For TiSi (Pnma) I wanted the biaxial strain in the (001) plane at which the volume per atom reaches 15.094 Å³, within 0.030 Å³. I searched for it with r2SCAN calculations in GPAW 26.7.0. The available settings are 0, +0.75, +1.5 and +2.25 %. No runs are possible between or beyond these values.

At 0 %, the first run gave 14.774 Å³. The value so far is too low. Since stretching a crystal usually gives it more volume, I moved to +1.5 %, which gave 15.107 Å³. Since this lies within the tolerance, no further runs were needed. The search took two runs in total. Interpolating between the runs, I estimate that exactly 15.094 Å³ would be reached at about +1.441 %.